Which of the crystals of three elements has the mean nearest-neighbour distance we want

The goal is to find, among 9 crystals of three elements, one with a mean nearest-neighbour distance of 2.2902 Å to within 0.0200 Å. We compute the mean nearest-neighbour distance candidate by candidate, using rigid-ion Morse in LAMMPS 22 Jul 2025.

The table gives the mean atomic mass for all the candidates, known beforehand.

| candidate | structure | mean atomic mass (u) |
|---|---|---|
| ZrGe3O8 | Pmmm | 36.4 |
| LiFeO2 | I4_1/amd | 23.7 |
| Li2TiO3 | C2/c | 18.3 |
| CaMnO2 | C2/m | 31.8 |
| Mg5Zn2O7 | R-3m | 26.0 |
| TiSiO4 | R3m | 23.3 |
| MgSiO3 | Pbcn | 20.1 |
| Mg6ZnO7 | C2/m | 23.1 |
| Sr2CaO3 | P-3m1 | 43.9 |

We can lean on earlier results here. For crystals of three elements, a higher mean atomic mass mostly comes with a larger mean nearest-neighbour distance.

1. Starting with Li2TiO3, we get a mean nearest-neighbour distance of 1.9627 Å.
2. The result lies below the target. The next candidate therefore has a higher mean atomic mass, namely CaMnO2 at 31.8 u, and gives 2.2871 Å.

Here we have it: this crystal is the one we wanted.